The aim is to find the share of Se replaced by Te that brings the formation energy of Ta2PdSe3S3 (single layer) to -0.7087 eV/atom within 0.0090 eV/atom, using PBE calculations performed in GPAW. The available runs are restricted to the settings 0, 33.3, 66.7 and 100 %.

Starting at 66.7 %, the calculation returns -0.6523 eV/atom. The value is too high, but one run alone does not indicate the direction of change, so a second run follows at 0 %, giving -0.7775 eV/atom.

From the last two runs, a linear estimate puts the target at approximately 37 %. The next run is therefore at 33.3 %, the nearest setting available, and gives -0.7097 eV/atom. With this result the target of -0.7087 eV/atom is met within the tolerance, and the search ends.